**Looking through crystals that contain iodine for the right minimum optical phonon frequency**

The task is to pick out, from 10 crystals that contain iodine, one with a minimum optical phonon frequency of 32.25 cm⁻¹ within 2.00 cm⁻¹. The candidates are calculated singly with PBE+D3(BJ) in GPAW.

Earlier calculations already give the volume per atom of each candidate, listed below.

| candidate | structure | volume per atom (Å³) |
|---|---|---|
| LuTlPI | R3m | 29.93 |
| AgIO4 | I-42m | 16.37 |
| Bi2I5Br | Cm | 41.37 |
| CaCdI4 | C2/m | 37.50 |
| ZnCdAsI | R3m | 30.48 |
| ScNbP2I2 | Pm | 26.83 |
| CuI | P4/nmm | 25.43 |
| Zn2PI | R3m | 25.13 |
| Cd2AsI | P3m1 | 33.02 |
| ZnCd2I6 | P-3m1 | 34.20 |

Previous calculations on crystals that contain iodine show a pattern: where the volume per atom is larger, the minimum optical phonon frequency is mostly lower. This steers our choice.

Starting with CaCdI4, we get a minimum optical phonon frequency of 38.21 cm⁻¹. The value is too high, so we went for Bi2I5Br, which has a larger volume per atom of 41.37 Å³. It gives 32.34 cm⁻¹. The target of 32.25 cm⁻¹ is met by Bi2I5Br, at 32.34 cm⁻¹, and we stop there after two runs.